## Finding the pressure at which ScGaN2 (P3m1) has a given density

The task is to find the pressure at which ScGaN2 (P3m1) has a density of 4.90 g/cm³. A deviation of 0.02 g/cm³ is allowed. Each run is a calculation with PBEsol, done in VASP. The allowed settings are 0, 5, 10 and 15 GPa. We cannot run a calculation at any other setting.

First, a run at 0 GPa. This gives 4.63 g/cm³. The value so far is too low. We know that pressure raises the density. So the next setting is 5 GPa, on the side this points to. It gives 4.78 g/cm³. Fit a straight line to the last two points. The target falls at about 9.0 GPa. So the next run is at 10 GPa. It gives 4.91 g/cm³. The target of 4.90 g/cm³ is reached within the tolerance. The search ends after three runs.